We determine, with PBE in VASP, the pressure at which LuTiSeO6 (P312) attains a lattice parameter a of 5.043 Å to within 0.004 Å. The accessible settings are restricted to 0, 4, 8 and 12 GPa.

A first calculation at 0 GPa yields 5.095 Å.

The current value is too high, and pressure usually shortens the lattice parameters. The search therefore moves to 8 GPa, with 5.040 Å.

The result lies within tolerance, so the search stops after two runs.

An exact 5.043 Å would follow at about 7.56 GPa, interpolated between runs.